**Finding the biaxial strain in the (100) plane that gives TiGa3 (I4/mmm) a chosen Fermi velocity**

Using PBEsol in Quantum ESPRESSO 7.5, we look for the biaxial strain in the (100) plane at which TiGa3 (I4/mmm) has a Fermi velocity of 5.62 ×10⁵ m/s, give or take 0.01 ×10⁵ m/s. Runs are limited to -0.8, 0, +0.8 and +1.6 %, and no other setting can be chosen.

A first run at 0 % yields 5.55 ×10⁵ m/s. The value is too low. With only one run we cannot tell the direction, so we try −0.8 % next and get 5.49 ×10⁵ m/s. A straight line through the last two runs reaches the target at about +0.93 %. The nearest setting available is +0.8 %, which gives 5.62 ×10⁵ m/s. Since this is close enough to 5.62 ×10⁵ m/s, within the tolerance, no further runs are needed. The search took three runs in total.